The aim of this search is to find the strain along [100] under uniaxial stress at which the mean nearest-neighbour distance of Pd4Si3Ge (Pm) reaches 2.464 Å, within 0.001 Å. Each setting is checked by a calculation with PBE in VASP. The available settings are -1, 0, +1 and +2 %, and runs at any other setting are not possible.

The first run, at 0 %, gives 2.469 Å.
The value obtained so far is too high. Because stretching a crystal usually moves its atoms apart, the search moves to -1 %, which gives 2.463 Å.
This result lies within the tolerance around the target of 2.464 Å, so the search stops here after two runs.
The runs, when interpolated, put the setting for exactly 2.464 Å at roughly -0.83 %.